### Search over strain along [001] under uniaxial stress for a set mean nearest-neighbour distance of Si5SnC6 (Cm)

The question is which strain along [001] under uniaxial stress brings the mean nearest-neighbour distance of Si5SnC6 (Cm) to 1.9050 Å, within 0.0005 Å. Calculations with PBE in VASP answer it. Runs are possible only at -0.75, 0, +0.75 and +1.5 %.

First setting: 0 %. Result: 1.9089 Å.
So far the result is too high. Since stretching a crystal usually moves its atoms apart, the next setting is -0.75 %. It gave 1.9050 Å.
This is within the tolerance. The search ends.